# Which biaxial strain in the (001) plane gives Pt2Si (I4/mmm) the right Fermi velocity

The question here is at which biaxial strain in the (001) plane the Fermi velocity of Pt2Si (I4/mmm) reaches 10.4 ×10⁵ m/s, within 0.3 ×10⁵ m/s. We'll answer it with AM05 calculations in Quantum ESPRESSO. All structures had already been relaxed with PBEsol before these calculations. We can only run it at -3, -1.5, 0, +1.5 and +3 %, so those are the settings to pick from.

At -1.5 %, the result is 11.2 ×10⁵ m/s. That's too high, and from one run we can't tell which way to go, so we try +1.5 %. It gives 7.9 ×10⁵ m/s.

Somewhere between -1.5 % and +1.5 % is where we want to be. At 0 %, which lies in that range, we get 10.5 ×10⁵ m/s. That's within the tolerance of the target, so we can stop here.